Calculations with PET-OMAD-S, performed in UPET 0.3.1, were used to establish at which share of Sb replaced by As the lattice parameter a of BSb (zinc blende) came to 5.15 Å within a tolerance of 0.02 Å. The calculations were restricted to 0, 25, 50, 75 and 100 %, and no other settings were available.

At 100 %, the initial calculation yielded 4.78 Å.

Since the first run already lay at an end of the range and fell below the target, the remaining choices lay on a single side. The search moved to 50 %, where the result was 5.00 Å.

The last two results, joined by a straight line, pointed to roughly 16 %. Since 25 % was the nearest available setting, the run was made there, giving 5.11 Å.

The direction of the last step was correct, but the target had not yet been reached. A run at 0 % gave 5.22 Å.

The search therefore found no suitable setting. Of the two neighbouring settings 0 % and 25 %, whose results lay on either side of the target of 5.15 Å, 25 % was closer, with 5.11 Å. Linear interpolation gave an estimate of about 16 %.